### A crystal with a target volume per atom among crystals of space group P3m1

Here the goal is a volume per atom of 14.144 Å³, to within 0.600 Å³, among 15 crystals of space group P3m1. I did the calculations one by one with LDA in VASP. These are the candidates and their mean atomic mass, which I already had.

```
candidate  mean atomic mass (u)
AlCu                      45.26
Ta4WCN4                   97.57
Ta3VCN3                   80.98
Zn5CdTe6                 100.41
Re2TeS3                   99.37
Co2NiSn2                  82.80
HfC                       95.25
In3As2N                   84.72
ZnHgSe2                  105.98
Zn5CdS6                   52.64
Zn5CdSe6                  76.09
Al2Co2Ni                  46.10
GaB2PN2                   25.06
Al3CoAu                   67.37
HfNbN2                    74.85
```

In earlier results for crystals of space group P3m1, the ones with a higher mean atomic mass mostly had a larger volume per atom, which is what I used here. First I calculated Re2TeS3 and got 18.429 Å³. Since the value is too high, the next choice is Ta3VCN3, whose mean atomic mass is lower at 80.98 u. The result is 10.131 Å³. The straight line through the last two points hits the target around a mean atomic mass of 89.87 u. In3As2N is closest among the rest, with 84.72 u, and gives 22.979 Å³. With the value too high, the next candidate is Co2NiSn2, with a lower mean atomic mass (82.80 u). It yields 14.550 Å³. This is the one, and the search ends here.